**Screening crystals with the zinc-blende structure by bulk modulus**

This page tracks a search among 12 crystals with the zinc-blende structure. The goal is a bulk modulus of 64.9 GPa, give or take 5.0 GPa. Candidates are calculated one by one with LDA in VASP. Earlier calculations cover the mean nearest-neighbour distance of each candidate. The values are collected in this table.

| candidate | mean nearest-neighbour distance (Å) |
|---|---|
| CdO | 2.17 |
| AlAs | 2.44 |
| MgTe | 2.76 |
| HfC | 2.15 |
| CuO | 1.91 |
| BeSe | 2.21 |
| InSb | 2.80 |
| WC | 2.01 |
| MgO | 1.96 |
| CdS | 2.50 |
| AlP | 2.36 |
| TiC | 2.01 |

The choice is guided by earlier results for crystals with the zinc-blende structure. They show that a larger mean nearest-neighbour distance mostly comes with a lower bulk modulus. Candidate 1 is WC. It gives 288.5 GPa. Since the value is too high, we look for a larger mean nearest-neighbour distance. MgTe has 2.76 Å. It gives 38.9 GPa. The result is below the target. The next candidate should have a smaller mean nearest-neighbour distance. We take CdS, whose mean nearest-neighbour distance is 2.50 Å, and get 68.2 GPa. This is the crystal the search was after. It took three runs to find it.